The task is to find, among 11 films with (001) faces, one whose ionisation energy is 7.3 eV, within 0.2 eV. Candidates are calculated one after another with LAK in VASP 6.6.1. All structures used here come from a prior relaxation with PBE.

For each candidate, the band gap from earlier calculations is listed here.

\begin{tabular}{lrrr}
\hline
candidate & crystal structure & film & band gap (eV) \\
\hline
AlPO4(001) & P2\_1 & 13.5 Å & 5.0 \\
ZnSn2O5(001) & Cmcm & 5.2 Å & 0.4 \\
KSeClO3(001) & – & 7 Å, Se at the surface & 1.6 \\
ScN(001) & rock salt & 9.0 Å & 0.7 \\
LuNbO4(001) & P2\_1 & 10.7 Å & 2.9 \\
CoSbS(001) & P2\_13 & 8.8 Å & 0.5 \\
Y2Sc3N5(001) & – & 11 Å, Y at the surface & 0.6 \\
TiO2(001) & C2/m & 19.0 Å & 3.0 \\
GeO2(001) & P4\_12\_12 & 5.5 Å & 2.6 \\
SiO2(001) & P4\_12\_12 & 8.9 Å & 4.0 \\
Bi2Se3(001) & Pnma & 22.9 Å & 1.4 \\
\hline
\end{tabular}

The choice is guided by earlier results for films with (001) faces, where a larger band gap mostly went along with a higher ionisation energy.

Candidate one: KSeClO3(001). Result: 6.0 eV. The result is below the target, which points to a crystal with a larger band gap. For LuNbO4(001), with a band gap of 2.9 eV, the value obtained is 4.1 eV. With LuNbO4(001), the value moved the wrong way despite the guide, which shows that the band gap does not decide everything. We carry on. Because the result is too low, AlPO4(001) is calculated next. Its band gap of 5.0 eV is larger, and it yields 8.3 eV. Drawing a straight line through the two latest results gives a band gap of about 4.5 eV. We take SiO2(001), at 4.0 eV the closest of those left, and get 8.5 eV. The result for SiO2(001) moved away from the target, against the rule of thumb, so the band gap is not all that counts. The search goes on. To bring the value down toward the target, we pick a crystal with a smaller band gap, namely TiO2(001) with 3.0 eV. It yields 7.3 eV. The result is close enough to 7.3 eV, so we have found the crystal we were after.